The strain along [100] under uniaxial stress at which ZrHfN2 (P4/mmm) reaches a chosen volume per atom

We look for the strain along [100] under uniaxial stress that brings the volume per atom of ZrHfN2 (P4/mmm) to 12.171 Å³, allowing a deviation of 0.010 Å³. Each run uses LAK in VASP 6.6.1. Keep in mind that the crystal can be computed at -2, -1, 0, +1 and +2 % only.

We start at 0 %. The result is 12.064 Å³. It is known that stretching a crystal usually gives it more volume. Since the value so far is too low, this points the search toward +2 %, and that setting gives 12.168 Å³. The search is therefore complete after two runs, with the result within the tolerance.